### The share of Si replaced by Ge needed for a target lattice parameter a in PtSi (Pnma)

The question for this entry: at which share of Si replaced by Ge does the lattice parameter a of PtSi (Pnma) reach 5.6334 Å, within 0.0060 Å? We answer it with MACE-MPA-0 calculations in MACE. Calculations can be done at 0, 25, 50, 75 and 100 %, and at no other setting.

Starting point: 25 %, which gives 5.6195 Å.
That is too low, and a single run does not tell us which way to go, so we make a second run at 75 %. It gives 5.6988 Å.
The target lies between the results at 25 % and 75 %, so the next run is at 50 %, between the two. It gives 5.6497 Å.
Between the neighbouring settings 25 % and 50 % the result passes through 5.6334 Å, but neither run lands within the tolerance. The nearest is 25 % with 5.6195 Å. A straight line between the two results puts the crossing at about 37 %. No setting is found.